The question is what strain along [100] under uniaxial stress brings the mean nearest-neighbour distance of In2AsP (P-4m2) to 2.6161 Å, give or take 0.0004 Å. It is settled by PBE+D3 calculations in SIESTA. The available settings are 0, +1, +2 and +3 %, and no others.

First run at 0 %: the result is 2.6080 Å. So far the result is too low. It is known that stretching a crystal usually moves its atoms apart. The search therefore moves to +1 %, which gives 2.6109 Å.

A straight line through the two latest points meets the target at roughly +2.8 %. Next is +3 %, the nearest available, giving 2.6161 Å. That is within the tolerance, so the search ends here.